### The share of Li replaced by Ag at which Li3NbS4 (P-43m) reaches a target volume per atom

We look for the share of Li replaced by Ag at which the volume per atom of Li3NbS4 (P-43m) reaches 26.922 Å³ within 0.100 Å³, and answer this with PBEsol calculations in VASP. The available settings are 0, 33.3, 66.7 and 100 %, and no others.

We start at 0 % and obtain 27.146 Å³. A first result above the target at the outermost setting leaves only one direction open. The search therefore turns to 66.7 % and finds 26.218 Å³. With the target between the values at 0 % and 66.7 %, we choose 33.3 % in between and get 26.599 Å³. Since 0 % and 33.3 % are adjacent settings whose results lie on either side of 26.922 Å³, and neither lies within the tolerance, the search stops here. It reports 0 % as the closest, with 27.146 Å³, and estimates from a straight line that the target corresponds to about 14 %.

The table below lists every run described above in the order in which it was made.

```
share replaced (%)  volume per atom (Å³)
0                                 27.146
66.7                              26.218
33.3                              26.599
```